# Target volume per atom for Mo2Sn2SeS7 (P3m1): search over strain along [11-20] under uniaxial stress

Using VASP with PBE+D3(BJ), we vary the strain along [11-20] under uniaxial stress for Mo2Sn2SeS7 (P3m1) until its volume per atom comes to 19.80 Å³, within 0.01 Å³. The available runs cover 0, +0.5, +1 and +1.5 % and no other settings.

Starting from 0 %, the calculation returns 19.75 Å³.

So far the result is too low. It is known that stretching a crystal usually gives it more volume. This points to +1 % as the next setting, which yields 19.86 Å³.

A straight line through the last two runs reaches the target at about +0.45 %. The nearest available setting is +0.5 %, which gives 19.80 Å³.

With this, the target is met and the search is complete.